**Finding a wanted maximum zone-centre phonon frequency without LO shift among crystals that contain titanium**

This search asks which of 9 crystals that contain titanium has a maximum zone-centre phonon frequency without LO shift of 365.0 cm⁻¹ to within 10.0 cm⁻¹. Candidates are calculated one by one with optB86b-vdW, using VASP 6.6.1.

Here are the volumes per atom of the candidates, from calculations done before.

| candidate | volume per atom (Å³) |
|---|---|
| TiN (rock salt) | 9.48 |
| TiAl (WC type) | 16.43 |
| TiO2 (rutile) | 10.52 |
| TiSi (Cmmm) | 14.43 |
| TiO2 (I4_1/amd) | 11.48 |
| TiAs (NiAs type) | 17.53 |
| TiSnS4 (P-3m1) | 21.04 |
| TiC (rock salt) | 10.07 |
| TiS2 (rutile) | 19.35 |

Earlier work on crystals that contain titanium shows that their maximum zone-centre phonon frequencies without LO shift mostly fall as their volumes per atom grow, so the volume per atom of a candidate is a fair guide to its maximum zone-centre phonon frequency without LO shift.

First we calculate TiS2 and obtain 400.8 cm⁻¹.

The result is above the target. Next is TiSnS4, with a larger volume per atom of 21.04 Å³, which gives 366.3 cm⁻¹.

This crystal meets the target of 365.0 cm⁻¹, so the search stops after two runs.